# Setting the shortest interatomic distance of ZnSnP2 (chalcopyrite) through the isotropic strain

For ZnSnP2 (chalcopyrite), a shortest interatomic distance of 2.359 Å is wanted, within 0.008 Å. The isotropic strain that gives it is found from r2SCAN calculations in the unnamed code. Only the settings -4.99, -2.83, -0.73, 0, +0.49 and +0.78 % are available for runs.

First, +0.49 % is tried. It gives 2.393 Å.

The present value is too high. The side to search is set by a known relation: stretching the lattice lengthens the bonds. Accordingly 0 % is used. It yields 2.380 Å.

From a linear estimate, the target is expected near −0.79 %. So −0.73 % is used, as the closest setting. The result is 2.360 Å.

The result is close enough to 2.359 Å, and the search is complete.